In this example we wanted to know at which share of Ge replaced by Sn the Debye temperature of Ge (diamond) reached 201 K, within 3 K. We answered this with PBE calculations in the unnamed plane-wave code. We restricted ourselves to 0, 25, 50, 87.5 and 100 %, because no calculations could be carried out at any other setting.

The first run, at 0 %, gave 334 K. We had started at one end of the range, and the result there was already too high. Because no setting lay further out on that side, the search could only continue in the other direction. The next run used 25 % and returned 281 K. A straight line through the last two runs reached the target at about 63 %. The nearest setting available was 50 %, which gave 249 K. We drew a straight line through the last two results. It crossed the target at about 88 %, so we ran the nearest available setting, 87.5 %, and got 202 K. This result was within the tolerance. At 87.5 %, the value was 202 K, close enough to 201 K, after four runs.